In this exercise, the biaxial strain in the (0001) plane is varied until the volume per atom of ZrSiC2 (P3m1) equals 12.48 Å³ within 0.03 Å³. The values are calculated with LDA using CP2K 2026.2. Runs may be carried out at -2, -1, 0, +1 and +2 %, and at no other settings.

The calculation at 0 %, our starting point, gives 12.83 Å³. Because stretching a crystal usually gives it more volume, a result that is too high tells us on which side of the current setting to look. The next run uses -1 % and yields 12.65 Å³. A straight line through the last two runs reaches the target at about -1.9 %. The nearest available setting is -2 %, which gives 12.47 Å³. This lies within the tolerance of the target, and the search ends here after three runs.